### The density of states near the Fermi level of crystals of the WC type and the search for a match

The task is to find which of 9 crystals of the WC type has a density of states near the Fermi level of 1.4 states/eV per atom, give or take 0.1 states/eV per atom. Each candidate is calculated in turn with rVV10, using VASP 6.6.1. Previous calculations have established the mean nearest-neighbour distance of every candidate. These values are collected in the following table.

| candidate | mean nearest-neighbour distance (Å) |
|---|---|
| BN | 1.83 |
| FePt | 2.71 |
| VAl | 2.72 |
| VMn | 2.57 |
| FePd | 2.69 |
| TiV | 2.79 |
| WP | 2.49 |
| HfV | 2.88 |
| FeNi | 2.52 |

Previous results for crystals of the WC type point to a pattern. Those with a larger mean nearest-neighbour distance tend to have a higher density of states near the Fermi level, and this pattern steers the search.

First in line is FePt, with a result of 0.9 states/eV per atom. This is too low, so the next candidate should have a larger mean nearest-neighbour distance: HfV, with 2.88 Å. It gives 1.5 states/eV per atom. This is close enough to the target of 1.4 states/eV per atom, so this crystal is the one the search was looking for, found after two runs.